This search covers 12 crystals of space group Pnma that contain oxygen. It looks for a minimum direct gap of 4.418 eV, within 0.100 eV. Each run is a PBEsol calculation in GPAW 26.7.0 for a single candidate. Earlier calculations give the formation energy for every candidate. The table lists them.

| candidate | formation energy (eV/atom) |
|---|---|
| MgSnO3 | -2.112 |
| YAlO3 | -3.423 |
| YTa3O9 | -3.080 |
| MgSiO3 | -2.708 |
| TiO2 | -3.050 |
| LaTa3O9 | -3.083 |
| MgTiO3 | -2.954 |
| Ca2SiO4 | -3.108 |
| ScTa3O9 | -2.988 |
| CdTiO3 | -2.297 |
| SrSnO3 | -2.333 |
| Cs2O | -0.995 |

Among crystals of space group Pnma that contain oxygen, a higher formation energy mostly goes with a smaller minimum direct gap. Earlier results show this. The search uses it as a guide. Run 1: TiO2. Result: 3.294 eV. The result falls short. The search moves to a lower formation energy. The candidate is YAlO3, at -3.423 eV/atom. The result is 5.769 eV. A straight line through the last two results puts the target at a formation energy of about -3.219 eV/atom. Among those left, Ca2SiO4 comes nearest, at -3.108 eV/atom. It gives 4.382 eV. This crystal matches the target of 4.418 eV. The search is complete after three runs.